**Target density among crystals of three elements**

Target: a density of 4.756 g/cm³ ± 0.100 g/cm³, sought among 9 crystals of three elements. Each candidate is a separate revPBE calculation in SIESTA. The candidates and their previously known mean atomic mass are listed here.

```
candidate,structure,mean atomic mass (u)
PdPbF4,I4/mcm,64.9
Pb2SeS,Pmm2,131.4
TaNbRu2,P4/mmm,119.0
FeCoF4,Cmmm,31.8
LiAl2Pd,Heusler,41.8
Ti3AlC2,P6_3/mmc,32.4
Mg2ZnO3,Immm,27.0
VNi4Si10,R-3m,37.8
MgCd3Te4,P3m1,109.0
```

Earlier work on crystals of three elements suggests that their mean atomic masses and densities mostly rise together, a higher mean atomic mass going with a higher density. That guided the selection here. The first candidate is Ti3AlC2, with a density of 4.158 g/cm³. As the result falls short of the target, the next candidate has a higher mean atomic mass. LiAl2Pd (41.8 u) yields 4.770 g/cm³. This crystal meets the target within the tolerance, and the search finished after two runs.